A target density among crystals of space group Cmcm

The question: which of 13 crystals of space group Cmcm has a density of 4.4 g/cm³, within 0.2 g/cm³? The density is calculated with PET-OMat-S in UPET, for one candidate at a time.

For each candidate we already have the mean atomic mass:

| candidate | mean atomic mass (u) |
|---|---|
| Zr2HfAlN | 80 |
| BaSi6 | 44 |
| PbZrO3 | 69 |
| K2PdAs2 | 67 |
| Ge3Sn | 84 |
| ZnSeO4 | 35 |
| LaMnSi2 | 63 |
| Ga2Tl2Te3Se | 126 |
| Li2FeO4 | 19 |
| NiHS2 | 31 |
| VBiSe4 | 96 |
| Li2NiAs2 | 44 |
| ScZnPd | 72 |

Among crystals of space group Cmcm, a higher mean atomic mass mostly goes with a higher density. We use this to choose the next candidate.

First up is Zr2HfAlN, with a result of 7.7 g/cm³. This is above the target. Next comes Li2FeO4, whose mean atomic mass is lower: 19 u. It gives 2.9 g/cm³. Drawing a straight line through the last two results suggests a mean atomic mass of about 38 u. Next is ZnSeO4, which comes nearest with 35 u. It returns 4.5 g/cm³. So this crystal is the one sought. We stop here.